I wanted one of 12 crystals that contain phosphorus with a minimum direct gap of 2.2 eV, within 0.1 eV. The candidates were calculated one by one with PBEsol in GPAW. Before these calculations, the structures had been relaxed with rev-vdW-DF2, which is another method.

For each candidate, the mean atomic mass is already available:

```
candidate        mean atomic mass (u)
SrPbPI (R3m)                      113
In2PI (P-6m2)                      97
B6PN5 (P-62m)                      14
In2PBr (P-6m2)                     85
Al2PCl (P3m1)                      30
Al2PN (P-6m2)                      25
In2PCl (P-6m2)                     74
B6PN5 (R32)                        14
Al2B2PN3 (Pmm2)                    19
TiNiP2S6 (C2)                      36
AlB2P3 (Cmcm)                      24
B8PN7 (Fmm2)                       13
```

Earlier results for crystals that contain phosphorus show that a higher mean atomic mass mostly goes with a smaller minimum direct gap, so that's a useful guide for picking the next candidate.

First up: In2PI, with a minimum direct gap of 0.3 eV.

The value falls short, so the search moves to a lower mean atomic mass. B8PN7, with 13 u, comes out at 2.2 eV.

This crystal fits 2.2 eV, which means the search is over after two runs.